The task is to find which of 11 films with (11-20) faces that contain tellurium has an ionisation energy of 4.797 eV, to within 0.040 eV. We work through the candidates one by one. The calculations use PBE in SIESTA.

Earlier calculations give the band gap for each candidate. They are listed in the table below.

```
candidate            crystal structure                    film  band gap (eV)
MgSnTeC(11-20)                     R3m                   7.8 Å           0.23
Mg2Sn2TeSeC2(11-20)                  –  8 Å, Se at the surface           0.16
ScCuTe2(11-20)                    P3m1                   6.3 Å           0.47
PdTeSe(11-20)                     P3m1                   4.0 Å           0.42
Ga2SiTe(11-20)                    P3m1                   6.2 Å           0.60
Ge4SnTe4S(11-20)                   R3m                   6.3 Å           0.73
MgZnTe2(11-20)                    P3m1                   8.9 Å           2.46
In2TeC(11-20)                      R3m                   4.0 Å           1.13
CdHg2Te2S(11-20)                  P3m1                   9.1 Å           1.13
SnPbTe3(11-20)                     R3m                   6.5 Å           0.38
Hg5Te2Se2S(11-20)                  R3m                   9.0 Å           0.99
```

The choice was guided by earlier results for films with (11-20) faces that contain tellurium. In that group, those with a larger band gap mostly have a higher ionisation energy.

The first candidate is Ga2SiTe(11-20). Its ionisation energy comes out as 4.871 eV. The value is too high, so the next crystal needs a smaller band gap. We try ScCuTe2(11-20) (0.47 eV) and get 4.779 eV. This result is within the tolerance, so the search is over. This is the crystal we wanted.